**The biaxial strain in the (001) plane that gives ZnO (zinc blende) a chosen mean nearest-neighbour distance**

The task is to find the biaxial strain in the (001) plane that brings the mean nearest-neighbour distance of ZnO (zinc blende) to 1.9787 Å, within 0.0007 Å. Each run uses PBEsol in VASP 6.6.1. Only the settings -1.2, 0, +1.2 and +2.4 % are available for this search.

A first run at 0 % returns 1.9739 Å.

The current value is too low. It is known that stretching a crystal usually moves its atoms apart. This points the search to +2.4 %, and the run there gives 1.9810 Å.

A linear estimate from the last two runs puts the target near +1.6 %. The run at +1.2 %, the closest setting available, gives 1.9775 Å.

The settings +1.2 % and +2.4 % are neighbours, and the target of 1.9787 Å lies between their results, but neither result falls within the tolerance. The closest is +1.2 %, with 1.9775 Å. A straight line between the two results reaches the target at about +1.6 %.

The runs above are summarized in the next table, in the order in which they took place.

```
strain (%)  mean nearest-neighbour distance (Å)
0                                        1.9739
2.4                                      1.9810
1.2                                      1.9775
```